The aim is to find the strain along [111] under uniaxial stress at which the volume per atom of SrTiO3 (cubic perovskite) reaches 11.606 Å³, to within 0.010 Å³. Calculations with PBEsol in GPAW are used for this. No settings other than -4.5, -3, -1.5 and 0 % are available for calculation.

The search starts at 0 %, which gives 11.867 Å³. The value so far is too high. Since stretching a crystal usually gives it more volume, the next setting is -1.5 %, which gives 11.777 Å³. Drawing a straight line through the last two results gives about -4.3 %, so the next run is at -4.5 %, the nearest setting. It gives 11.601 Å³. This is within the tolerance, so the search ends.